Selecting among crystals that contain aluminium by minimum direct gap

Calculations with r2SCAN in VASP are run on one candidate at a time to find which of 13 crystals that contain aluminium has a minimum direct gap of 1.75 eV, within 0.07 eV.

Earlier calculations supply the volume per atom of the candidates, and the table below gathers these values.

| candidate | structure | volume per atom (Å³) |
|---|---|---|
| Y2ScAlN4 | Cm | 12.568 |
| Al3GaP4 | Amm2 | 20.434 |
| Al5As4P | Imm2 | 22.361 |
| Al2In3Sb5 | Imm2 | 32.783 |
| TaAlSn2O6 | Fm-3m | 11.899 |
| Al3InAs4 | P-43m | 24.122 |
| AlInAsP | Pmm2 | 24.151 |
| GaAlSb2 | Pmc2_1 | 29.200 |
| AlBP2 | R3m | 15.996 |
| YAl2GaN4 | C2/m | 10.216 |
| Al4Sb2AsP | Pmm2 | 25.364 |
| NbAlPb2O6 | Amm2 | 12.306 |
| La2ScAl3O9 | P-3m1 | 10.383 |

In earlier results for crystals that contain aluminium, a smaller minimum direct gap mostly appears together with a larger volume per atom, and the search used this relation to decide which candidates to calculate.

For AlBP2, the first crystal tried, the result is 1.83 eV. The result is too high. A crystal with a larger volume per atom is chosen next, namely Al3GaP4, with 20.434 Å³, and the calculation gives 1.92 eV. The result for Al3GaP4 moved away from the target, against the rule of thumb, which shows that the volume per atom is not all that matters. The search continues from here. Being above the target, this calls for a larger volume per atom. The next candidate is therefore Al5As4P, whose volume per atom of 22.361 Å³ leads to 1.77 eV. With this the search ended, since this crystal meets the target of 1.75 eV, after three runs in total.